The question considered here is at which biaxial strain in its plane the minimum direct gap of As2Te3 (single layer) reaches 0.47 eV, to within 0.01 eV. It is answered by calculations with PBE+D3(BJ) in Quantum ESPRESSO 7.5. The crystal structures had previously been relaxed with r2SCAN, and these calculations were made on the relaxed structures. Calculations can be performed only at the following settings: 0, +1.2, +2.4 and +4.8 %.

A first calculation at +2.4 % yields 0.55 eV. Being too high, this value calls for a second run, since the direction of change cannot be inferred from one result. At 0 % the value is 0.66 eV. On a linear estimate from the preceding two runs, the target should be met near +4.1 %. The next run is at +4.8 %, the nearest setting available, and gives 0.46 eV. It agrees with the target of 0.47 eV within the tolerance, which concludes the search.